We looked for the pressure that brings the lattice parameter a of CsNb2TlO7 (P4/mmm) to 3.80 Å, with a tolerance of 0.01 Å, using PET-OMAD-S in UPET 0.3.1. Only the settings 0, 2, 4 and 8 GPa were possible for the runs.

The first run, at 0 GPa, gives 3.85 Å. Our current value is too high. From physics we expect that pressure usually shortens the lattice parameters. Following that, we chose 2 GPa, and it gave 3.84 Å. Drawing a straight line through the last two results puts the target near 10.0 GPa, so we ran the closest available setting, 8 GPa, and got 3.80 Å. This is close enough to 3.80 Å, and we are done after three runs.

Here are all of the runs from this section, listed in the order they were carried out.

| pressure (GPa) | a (Å) |
|---|---|
| 0 | 3.85 |
| 2 | 3.84 |
| 8 | 3.80 |